Calculations at the PBE level in Quantum ESPRESSO 7.5 are used here to find, one by one, which of 11 crystals of space group P4/mmm that contain palladium has a maximum atomic spin moment of 3.372 μB, within 0.060 μB. From earlier calculations, volume per atom is already known for each candidate:

```json
[
  {"candidate": "CoNi2Pd", "volume per atom (Å³)": 12.1},
  {"candidate": "CoPd", "volume per atom (Å³)": 13.4},
  {"candidate": "Mn2CoPd", "volume per atom (Å³)": 13.5},
  {"candidate": "Fe2Co2NiPd", "volume per atom (Å³)": 12.2},
  {"candidate": "Ni2PdPt", "volume per atom (Å³)": 13.3},
  {"candidate": "Co9PdPt2", "volume per atom (Å³)": 12.2},
  {"candidate": "InFePd6", "volume per atom (Å³)": 15.6},
  {"candidate": "Cr6PdRuN2", "volume per atom (Å³)": 11.3},
  {"candidate": "FeAgPd6", "volume per atom (Å³)": 15.3},
  {"candidate": "Fe2PdPt", "volume per atom (Å³)": 13.9},
  {"candidate": "Fe9PdPt2", "volume per atom (Å³)": 13.0}
]
```

For crystals of space group P4/mmm that contain palladium, earlier results indicate that maximum atomic spin moment is mostly larger where volume per atom is larger. The search uses this to pick candidates.

Starting with Co9PdPt2, the calculation gives 1.908 μB.

The value lies below the target. A candidate with a larger volume per atom is needed. Fe2PdPt, at 13.9 Å³, gives 3.022 μB.

Too low. Next is FeAgPd6, whose volume per atom of 15.3 Å³ is larger, with a result of 3.362 μB.

With this result the crystal that was looked for has been found.